Screening crystals of two elements for a target value of minimum direct gap

The task is to find one of 12 crystals of two elements whose minimum direct gap is 4.96 eV, within 0.30 eV. The minimum direct gap is obtained from calculations with mBJ in VASP, made for a single candidate at a time. Before these calculations were made, the structures had been relaxed with a different method, PBEsol.

The table below lists the mean atomic mass, already known, for each of the candidates.

| candidate | structure | mean atomic mass (u) |
|---|---|---|
| CaSe | rock salt | 59.5 |
| SiO2 | C2/c | 20.0 |
| Ge3N4 | P31c | 39.1 |
| NaF | rock salt | 21.0 |
| NaH | rock salt | 12.0 |
| SiSn | Imm2 | 73.4 |
| WO3 | ReO3 type | 58.0 |
| FeAs4 | C2/c | 71.1 |
| SbS2 | C2/c | 62.0 |
| La2O3 | P-3m1 | 65.2 |
| CdF2 | fluorite | 50.1 |
| Pb2O3 | P2_1/c | 92.5 |

Earlier results for crystals of two elements show that those with a higher mean atomic mass mostly have a smaller minimum direct gap. This guides the choice among the candidates.

The first candidate is NaF, whose minimum direct gap comes out as 11.10 eV. As the last result is too high, we move to La2O3, whose mean atomic mass is higher at 65.2 u, and obtain 4.78 eV. This is the crystal that was sought, and the search ends here.